Tuning the pressure of BaPtSb (P-6m2) by biaxial strain in the plane normal to [001]

The task is to locate the biaxial strain in the plane normal to [001] at which BaPtSb (P-6m2) reaches a pressure of −2.4 GPa, with a tolerance of 0.1 GPa. Calculations were done with r2SCAN+rVV10 in the unnamed code. Only the following settings can be checked: +0.79, +0.97, +1.68 and +2.18 %.

Starting at +0.79 % yields −0.9 GPa. The value so far is too high. Since stretching a crystal lowers the pressure in it, the next run moves to +0.97 %, which gives −1.1 GPa. The next setting comes from a straight line through the last two runs, which hits the target at roughly +2.14 %. Nearest available is +2.18 %, with −2.3 GPa. That is within tolerance of the target, so the search stops here.